## Finding the biaxial strain in the (110) plane that gives Co2SiO4 (spinel) the density we want

Suppose we want the density of Co2SiO4 (spinel) to be 5.081 g/cm³, give or take 0.008 g/cm³. What biaxial strain in the (110) plane is needed? Calculations with rigid-ion Morse, using LAMMPS, will tell us. Only the following settings are available for the runs: 0, +0.8, +1.6 and +2.4 %.

The first run, at 0 %, gives 5.138 g/cm³. With the value currently too high, we can use the fact that stretching a crystal usually lowers its density. This points us to +1.6 %, which gives 5.030 g/cm³.

If we draw a straight line through the last two results, it meets the target at roughly +0.84 %. We therefore run at +0.8 %, the closest available setting, and get 5.084 g/cm³. That falls within the tolerance, and the search is complete.